We want the share of Ti replaced by V at which TiB2 (P6/mmm) has a density of states near the Fermi level of 0.32 states/eV per atom. A deviation of up to 0.01 states/eV per atom is acceptable. The calculations use LAK in VASP. Structure relaxation was done separately, with PBEsol. Runs are available only at 0, 33.3, 66.7 and 100 %.

At 100 %, the first run yields 0.35 states/eV per atom. The search starts at the edge of the range of settings. That first value is already too high. So every remaining candidate lies on one side. Next comes 33.3 %. The result is 0.26 states/eV per atom. A straight line through the last two runs reaches the target at about 78 %. The nearest available setting is 66.7 %. It gives 0.32 states/eV per atom. The result is close enough to 0.32 states/eV per atom. The search is complete after three runs.